Biaxial strain in the (001) plane needed for a chosen mean nearest-neighbour distance in WMoO6 (P4mm)

The mean nearest-neighbour distance of WMoO6 (P4mm) should come to 1.821 Å, give or take 0.002 Å. We vary the biaxial strain in the (001) plane and compute the mean nearest-neighbour distance with PET-OMat-S in UPET. The search is limited to -2.4, -1.6, -0.8 and 0 %. Runs at other settings are not possible.

We start at 0 %. The result is 1.843 Å.

Because stretching a crystal usually moves its atoms apart, a result that is too high calls for a move toward −0.8 %. That run gives 1.831 Å.

A linear estimate from the last two runs points to about −1.47 %. We run the nearest setting, −1.6 %, and get 1.821 Å.

This lies within the tolerance of the target. The search took three runs.

The table below lists all runs in the order they were made.

```
strain (%)  mean nearest-neighbour distance (Å)
0                                         1.843
−0.8                                      1.831
−1.6                                      1.821
```